Our target is a density of 6.5 g/cm³, within 0.2 g/cm³, among 12 crystals that contain selenium. The density is calculated one crystal at a time with PET-MAD-S 1.6 in UPET 0.3.1. The mean atomic mass is already known for every candidate, as listed below.

| candidate | structure | mean atomic mass (u) |
|---|---|---|
| SnSe2O6 | Pa-3 | 41.4 |
| K6NbSbSe8 | R3 | 67.6 |
| Zn5TeSe2S2 | R3m | 67.7 |
| PtSe | NiAs type | 137.0 |
| Zn3Cd3Te5Se | P3m1 | 104.2 |
| Zn3Be2SeS4 | I-4m2 | 42.1 |
| Sn4Se7S | C2 | 88.3 |
| Pb3TeSe2 | C2/m | 151.2 |
| MgZn3SeS3 | Cm | 49.4 |
| Mg2SeS | P4/mmm | 39.9 |
| Sc2GeTe3Se | Imm2 | 89.2 |
| Cu2HgSiTe3Se | Cm | 102.2 |

The choice is guided by earlier results for crystals that contain selenium, in which those with a higher mean atomic mass mostly have a higher density. Our first calculation, for K6NbSbSe8, gives 3.4 g/cm³. Below the target, so we choose Cu2HgSiTe3Se, whose mean atomic mass of 102.2 u is higher, and obtain 6.4 g/cm³. That matches 6.5 g/cm³ within the tolerance, so this crystal is our answer.